Among 11 films that contain phosphorus, we search for one with an ionisation energy of 5.466 eV within 0.020 eV. Candidates are computed one by one using revPBE in GPAW. The structures used here come from relaxations with PBE.

As a starting point, the table below gives the band gap of each candidate from earlier calculations.

\begin{tabular}{lrrr}
\hline
candidate & crystal structure & film & band gap (eV) \\
\hline
Al4GaAs2P3(100) & Imm2 & 7.9 Å & 1.385 \\
Ga4SbAsP2(100) & – & 8 Å, Sb at the surface & 1.475 \\
AlGaSbP(11-20) & P3m1 & 4.1 Å & 1.656 \\
GaP(110) & zinc blende & 15.6 Å & 1.250 \\
AlInAsP(11-20) & R3m & 10.3 Å & 0.964 \\
GaInP2(11-20) & P3m1 & 6.1 Å & 1.188 \\
Al4Ga2As3P3(100) & – & 8 Å, P at the surface & 1.273 \\
AlGa4P5(100) & Imm2 & 3.9 Å & 2.093 \\
AlGaInP3(11-20) & P3m1 & 8.0 Å & 1.480 \\
Ga3As2P(100) & Imm2 & 6.0 Å & 0.453 \\
GaInAsP(11-20) & R3m & 8.3 Å & 1.282 \\
\hline
\end{tabular}

Among films that contain phosphorus, a larger band gap has mostly gone with a higher ionisation energy in earlier results. The choice of candidates follows this trend.

1. Starting with Ga3As2P(100) yields 5.003 eV.
2. Since the value is too low, Al4GaAs2P3(100) is tried next, having a larger band gap of 1.385 eV. It yields 5.463 eV.

Since this agrees with the target of 5.466 eV, the search ends with this crystal.